Target electron affinity within a group of films with (100) faces

Target: an electron affinity of 4.30 eV, within 0.07 eV. Candidates: 10 films with (100) faces. Each is calculated in turn with PBE+D3 in VASP. Geometries were not relaxed here. They were taken from a relaxation with PBE.

The table below gives the band gap of every candidate. These values come from earlier calculations.

```
candidate	crystal structure	film	band gap (eV)
Si2PbC3(100)	Imm2	6.5 Å	0.313
SrI2(100)	Pnma	18.9 Å	3.841
Mg2SnO4(100)	Pbam	13.0 Å	1.650
AlGa2P3(100)	Imm2	11.7 Å	1.247
SiO2(100)	P4_12_12	5.1 Å	5.564
Na4AgCl5(100)	Immm	8.0 Å	2.528
AlGaInAs3(100)	Imm2	8.3 Å	1.041
Al2InAs2P(100)	Imm2	8.2 Å	1.238
Al2AsP(100)	P-4m2	13.9 Å	0.901
GaCuS2(100)	Pmn2_1	5.7 Å	1.004
```

For films with (100) faces, earlier results indicate that the electron affinity is mostly smaller where the band gap is larger. The search uses this to decide which candidate to try.

Run 1 is AlGa2P3(100). Its electron affinity comes out as 4.22 eV.

The result is below the target. AlGaInAs3(100) has a smaller band gap (1.041 eV) and is tried next. It gives 3.94 eV.

The result for AlGaInAs3(100) moved away from the target, against the rule of thumb. So the band gap is not all that counts. The search goes on. Since the value is too low, we try Si2PbC3(100). Its band gap of 0.313 eV is smaller. The result is 4.73 eV.

A straight line through the last two points meets the target near a band gap of 0.709 eV. Among those left, Al2AsP(100) is nearest with 0.901 eV. Its result is 4.53 eV.

Too high, so the search moves to a larger band gap. GaCuS2(100) has 1.004 eV and gives 4.34 eV.

That matches 4.30 eV. Search done after five runs.